What strain along [001] under uniaxial stress puts the uniaxial stress of NaZn2Ge2 (I4/mmm) at -2.6 GPa? Within 0.3 GPa is good enough. We try settings one by one with LDA in GPAW. We can't pick any setting we like. We can run at -2, -1, +1 and +2 %, and only there.

The first run is at +1 %, and it gives 1.3 GPa. Right now we are too high. Here is the physics: more stretching needs more tensile stress. That points to -1 %. The result is -1.3 GPa.

A linear estimate from the last two runs says about -2.0 %. Closest available is -2 %. It gives -2.7 GPa. This one is within the tolerance. So we are finished. It took three runs.

To sum up, here are all the runs in the order we made them.

```
strain (%)  uniaxial stress (GPa)
1                             1.3
-1                           -1.3
-2                           -2.7
```